We want a crystal among 9 crystals of space group P-6m2 that contain chlorine whose lattice parameter a is 4.38 Å to within 0.05 Å. Each candidate is calculated separately with MS2 in GPAW.

The candidates and their known mean atomic masses:

```
candidate  mean atomic mass (u)
Li3BrCl2                   28.6
Ag3BrCl2                   79.1
LaBe2N2Cl                  36.7
Be2GaN2Cl                  25.2
YBe2N2Cl                   28.4
Ba2TlPCl2                  96.8
LuBe2N2Cl                  42.7
Na3BrCl2                   36.6
Be2InN2Cl                  32.7
```

Earlier calculations on crystals of space group P-6m2 that contain chlorine show mean atomic masses and lattice parameters a rising mostly together: a higher mean atomic mass tends to come with a larger lattice parameter a. The search relies on this. The first calculation, for LuBe2N2Cl, gives a lattice parameter a of 3.06 Å. The result lies below the target. A crystal with a higher mean atomic mass comes next, Ba2TlPCl2 (96.8 u), and gives 4.49 Å. The result lies above the target. A crystal with a lower mean atomic mass comes next, Ag3BrCl2 (79.1 u), and gives 3.96 Å. The search ends without a match. Based on the results so far and the rule guiding the search, the wanted crystal should have a mean atomic mass between 79.1 u and 96.8 u, but none of the untried candidates falls in that range. The closest result was that of Ba2TlPCl2, at 4.49 Å.